# Finding a target effective hole mass among crystals of three elements

Here we search 9 crystals of three elements for an effective hole mass of 0.399 mₑ, allowing 0.080 mₑ. The calculations use LDA (VWN) in FLEUR MaX-R8.1 and treat one candidate at a time. The crystal structures used here had been relaxed beforehand with PBEsol.

From earlier calculations, the band gap of each candidate is already known. The values are listed below.

```json
[
  {"candidate": "CsLiSe", "structure": "P4/nmm", "band gap (eV)": 2.32},
  {"candidate": "MgBeSe2", "structure": "R-3m", "band gap (eV)": 0.89},
  {"candidate": "KNaSe", "structure": "P4/nmm", "band gap (eV)": 1.87},
  {"candidate": "AlBiO3", "structure": "R3m", "band gap (eV)": 2.45},
  {"candidate": "CaLiH3", "structure": "cubic perovskite", "band gap (eV)": 0.93},
  {"candidate": "YScN2", "structure": "P3m1", "band gap (eV)": 1.17},
  {"candidate": "CdPb2Cl6", "structure": "P-31m", "band gap (eV)": 2.06},
  {"candidate": "LaTaO4", "structure": "P-4m2", "band gap (eV)": 1.92},
  {"candidate": "MgGeO2", "structure": "R-3m", "band gap (eV)": 0.97}
]
```

For crystals of three elements, earlier results suggest a simple trend: the band gap and the effective hole mass tend to rise together, so a larger band gap mostly means a larger effective hole mass. We let this trend guide the search.

We begin with MgGeO2, which gives 0.511 mₑ. Since the value is too high, the next candidate should have a smaller band gap. We take MgBeSe2, with 0.89 eV, which gives 0.416 mₑ. The result lies within the tolerance, which makes this the crystal sought. No further candidates need to be checked.